# Matching a wanted effective hole mass within crystals of four elements

We search 15 crystals of four elements for an effective hole mass of 1.1 mₑ, within 0.1 mₑ, calculating one candidate after another with PBEsol in GPAW.

Earlier calculations give the band gap of each candidate. The table below lists them.

| candidate | band gap (eV) |
|---|---|
| Tl2Ge2I3Br3 (Cm) | 0.545 |
| CsLuBr2Cl2 (R3m) | 4.181 |
| Cs2LiVS4 (Fddd) | 1.556 |
| YScAl2O6 (Imm2) | 3.843 |
| GePbSeS (Pmc2_1) | 0.714 |
| MgSnAsP (I2_12_12_1) | 0.874 |
| Al3GaInSb5 (Pm) | 0.356 |
| Cd6Te3SeS2 (Cm) | 0.430 |
| NaGa2AgSe4 (I-4) | 0.910 |
| MgZn6CdO8 (Cm) | 0.750 |
| Zn2HgSe2S (I-4m2) | 0.412 |
| Al2Ga2SbAs3 (Pmm2) | 0.408 |
| SiGeAs2O (P2_1) | 0.615 |
| MgTi2CdO6 (R3) | 3.026 |
| NaCuH2Se2 (C2) | 1.878 |

Earlier results for crystals of four elements show that those with a larger band gap mostly have a larger effective hole mass. We use this to choose the next candidate.

The first candidate is Al3GaInSb5, and its effective hole mass comes out as 0.1 mₑ. That is too low, so the next pick has a larger band gap: NaCuH2Se2, at 1.878 eV. It gives 1.1 mₑ. That is close enough to 1.1 mₑ. This crystal is the answer, and the search took two runs.